# Picking a crystal by its elastic constant C11 from crystals that contain copper

Suppose we need an elastic constant C11 of 274.36 GPa, within 8.00 GPa, and have 11 crystals that contain copper to choose from. Using PET-OMat-S in UPET 0.3.1, we calculate the elastic constant C11 of one candidate after another. The table below lists the volume per atom of every candidate, taken from earlier calculations.

```
candidate  structure  volume per atom (Å³)
Mg2AlCuS4      I-42m                20.809
CdCuSe2          R3m                24.855
NiCuSn        I4/mmm                15.031
CoCu2          P-3m1                11.465
In4CuAu         I422                21.818
TaCu            R-3m                15.595
NbAlCuRh        P4mm                14.465
ZnCd2CuO4       P3m1                14.428
CoCu2Ru         P3m1                12.300
AlCoCu2         P4mm                11.909
CdCu2O3       P6_3mc                13.276
```

We can use a trend from earlier results: in crystals that contain copper, a larger volume per atom usually comes with a lower elastic constant C11.

First comes In4CuAu: 75.03 GPa. The result is below the target, so we move to a smaller volume per atom. The crystal CoCu2, at 11.465 Å³, gives 273.56 GPa. That matches 274.36 GPa closely enough, and we have found our crystal.